Finding the strain along [0001] under uniaxial stress at which HfB2 (P6/mmm) attains a chosen minimum optical phonon frequency

At what strain along [0001] under uniaxial stress does HfB2 (P6/mmm) reach a minimum optical phonon frequency of 436.6 cm⁻¹, within 1.0 cm⁻¹? I addressed this with a series of r2SCAN calculations in VASP. Calculations can be carried out only at the following settings: -1.6, -0.8, 0, +0.8 and +1.6 %.

My first run used +0.8 % and gave a value of 442.3 cm⁻¹.

The result is too high, but one point cannot show the direction of change, so I added a run at -0.8 %. This gave 453.5 cm⁻¹.

A straight line through the last two runs reaches the target at about +1.61 %. The nearest available setting is +1.6 %, which gave 436.5 cm⁻¹.

This lies within the tolerance around the target of 436.6 cm⁻¹, so I ended the search after three runs.